We looked among 13 crystals that contain titanium for one whose formation energy came to −0.90 eV/atom, within 0.10 eV/atom, calculating one candidate after another with vdW-DF-cx in SIESTA 5.4.2. Earlier calculations had already given the mean nearest-neighbour distance of each candidate, as listed below.

\begin{tabular}{lr}
\hline
candidate & mean nearest-neighbour distance (Å) \\
\hline
ZrTiGe (Cmcm) & 2.670 \\
ZrTi2VC4 (Pmmm) & 2.141 \\
RbTiCuN2 (P-4m2) & 2.199 \\
TiNi3Si3Ge (Pm) & 2.372 \\
TiTaSi2 (Cmmm) & 2.575 \\
TiIrO4 (Cmmm) & 1.973 \\
Ba2HfTiO6 (Fm-3m) & 2.174 \\
Ti3NbSi4 (Pm) & 2.487 \\
ZrTiPb2O6 (P4mm) & 2.065 \\
ZrTiPb2O6 (I4mm) & 2.076 \\
TiSnF8 (Cmmm) & 1.893 \\
TiCu (P4/nmm) & 2.569 \\
TiGe2O6 (C222) & 1.766 \\
\hline
\end{tabular}

Previous calculations on crystals that contain titanium had shown a tendency for the formation energy to be higher when the mean nearest-neighbour distance was larger. That tendency guided which candidate came next.

The search began with Ba2HfTiO6, which gave −3.67 eV/atom.

The value was too low, pointing to a larger mean nearest-neighbour distance. The next candidate, ZrTiGe with 2.670 Å, gave −0.66 eV/atom.

A straight line through the last two results put the target at a mean nearest-neighbour distance of about 2.630 Å. Of the remaining candidates, TiTaSi2 came nearest, with 2.575 Å, and it gave −0.43 eV/atom.

TiTaSi2 went against the rule of thumb and moved the result away from the target. Other factors besides the mean nearest-neighbour distance were at work, and the search continued. With the result too high, the next pick was Ti3NbSi4, whose mean nearest-neighbour distance was smaller at 2.487 Å. It gave −0.77 eV/atom.

The last two points, on a straight line, placed the target at a mean nearest-neighbour distance of about 2.453 Å. Among those left, TiNi3Si3Ge with 2.372 Å came closest. Its result was −0.37 eV/atom.

With TiNi3Si3Ge, the result drifted away from the target, showing that the mean nearest-neighbour distance was not the whole story. The search carried on. Since the value was above the target, RbTiCuN2 was tried next, with a smaller mean nearest-neighbour distance of 2.199 Å. The result was −0.85 eV/atom.

This was the crystal in question, since its value lay within the tolerance of the target.